Using r2SCAN in the unnamed plane-wave code, we look for the biaxial strain in the (001) plane that gives V (bcc) a volume per atom of 13.159 Å³, within 0.010 Å³. Calculations are available only at the following settings: -1, -0.5, 0, +0.5 and +1 %.

At 0 %, the starting point, the result is 13.274 Å³. The value so far is too high. Since stretching a crystal usually gives it more volume, the next setting lies on the side that corrects this, and it is -1 %. It gives 13.165 Å³. This is close enough to the target, and no further run is needed.